We want the thickness of a film with (001) faces at which AgCl (rock salt) has an ionisation energy of 5.688 eV, give or take 0.010 eV. I used r2SCAN in GPAW 26.7.0 to find it. The runs are limited to 5.4, 10.9, 16.3 and 21.8 Å.

I started at 21.8 Å. That gives 5.653 eV.
My first run sat at the very end of the available settings. Its value came out too low. So the search can only move in one direction. I ran 16.3 Å next. The result is 5.684 eV.
This is close enough to 5.688 eV. The search ends after two runs.